**A search among crystals that contain antimony for a given Young's modulus**

To find a crystal among 13 crystals that contain antimony whose Young's modulus equals 84.19 GPa within 4.00 GPa, we calculated the Young's modulus candidate by candidate using PBE in VASP. The candidates and their mean nearest-neighbour distance, taken from earlier calculations, are summarised in the following table.

```
candidate  structure  mean nearest-neighbour distance (Å)
Al3InSb4        Pmm2                                 2.72
Ga3SbAsP        Imm2                                 2.49
B4Sb2AsP       P-42m                                 2.10
AlGaBiSb        Pmm2                                 2.73
Al2BSb2As       P3m1                                 2.39
AlGa3Sb4       P-43m                                 2.69
InBSbP           R3m                                 2.21
Ga3SbAs2       I-4m2                                 2.54
Al4SbAsP2        R3m                                 2.44
Al2SbP            Cm                                 2.46
Ga4SbP3         Amm2                                 2.42
HgSb4         P2_1/c                                 2.84
TaBi2SbO8       Immm                                 2.05
```

Earlier results for crystals that contain antimony show that those with a larger mean nearest-neighbour distance mostly have a lower Young's modulus, and this trend guided the choice among the candidates.

1. The first candidate, TaBi2SbO8, gives a Young's modulus of 155.77 GPa.
2. As the value lies above the target, the search continued with Al2BSb2As, which has a larger mean nearest-neighbour distance of 2.39 Å and gives 96.07 GPa.
3. A straight line through the last two results puts the target at a mean nearest-neighbour distance of about 2.46 Å. Of the candidates left, Al2SbP comes nearest, with 2.46 Å. It gives 91.58 GPa.
4. Going by a linear estimate through the last two results, the target lies at a mean nearest-neighbour distance near 2.58 Å. Among the remaining crystals, Ga3SbAs2 is closest with 2.54 Å, and it gives 86.07 GPa.

This result, 86.07 GPa for Ga3SbAs2, meets the target of 84.19 GPa after four runs.